Which of 14 films with (11-20) faces that contain tin has an electron affinity of 3.18 eV, within 0.05 eV? The electron affinity is calculated with r2SCAN in VASP 6.6.1, one candidate at a time. All structures had been relaxed with PBEsol before these calculations.

The table lists the band gap of each candidate, taken from earlier calculations.

```
candidate         crystal structure              film  band gap (eV)
GeSn2Te2S(11-20)               P3m1             4.2 Å            1.2
Si3SnC4(11-20)                 P3m1             8.0 Å            0.7
Sn5Te4Se(11-20)                R-3m             4.4 Å            1.0
SnC(11-20)                 wurtzite  10.7 Å, H-capped            2.2
SiGe2Sn(11-20)                  R3m   8.2 Å, H-capped            1.3
SiSn(11-20)                    P3m1   6.4 Å, H-capped            1.7
SnPbTeSe(11-20)                 R3m             8.8 Å            1.0
GeSn4Te5(11-20)                R-3m             8.8 Å            0.5
SnPbTeS(11-20)                  R3m             8.6 Å            1.1
GeSn(11-20)                wurtzite   8.6 Å, H-capped            1.5
Sn2SeS(11-20)                  R-3m             4.1 Å            1.5
SnPbSeS(11-20)                  R3m             4.2 Å            1.6
ZnSnN2(11-20)                  P3m1             5.1 Å            0.4
Ge2Sn(11-20)                  P-3m1   6.3 Å, H-capped            1.3
```

The choice is guided by earlier results for films with (11-20) faces that contain tin. In these, a larger band gap mostly accompanies a smaller electron affinity.

The calculation for Sn2SeS(11-20), the first candidate, yields 3.56 eV. The value lies above the target. Next comes SiSn(11-20), which has a larger band gap, namely 1.7 eV, and gives 3.19 eV. The result matches the target of 3.18 eV within the tolerance. This crystal is the one looked for.